Among 13 crystals that contain lead, a crystal with a formation energy of -1.501 eV/atom, within 0.100 eV/atom, was sought. Candidates were calculated one after another with PBEsol in VASP. The following table lists the known mean atomic mass of each candidate.

| candidate | structure | mean atomic mass (u) |
|---|---|---|
| PdPtPbSb | P3m1 | 157.6 |
| BaSr2PbO | P4/mmm | 107.2 |
| PbF2 | rutile | 81.7 |
| Ca2Pb2BiSbS | I4mm | 122.5 |
| BaZr2PbO6 | Pm | 62.3 |
| SnPb2SeS2 | P-3m1 | 112.7 |
| SiSn2Pb | P-4m2 | 118.2 |
| NbPb2O4 | I4/mmm | 81.6 |
| Ba3Ru2PbO9 | P-3m1 | 64.4 |
| CaPt6PbO8 | Pm-3 | 96.6 |
| SiSn2Pb | Cm | 118.2 |
| CdPbTe2 | Cm | 143.7 |
| CrPbO4 | Pnma | 53.9 |

In selecting candidates, I relied on the trend found earlier for crystals that contain lead: those with a higher mean atomic mass mostly showed a higher formation energy.

1. The calculation for BaZr2PbO6, the first candidate, gave -2.979 eV/atom.
2. Since the result was too low, the next candidate was chosen with a higher mean atomic mass. This was BaSr2PbO (107.2 u), which gave -1.469 eV/atom.

This was the crystal that had been sought, and the search ended there.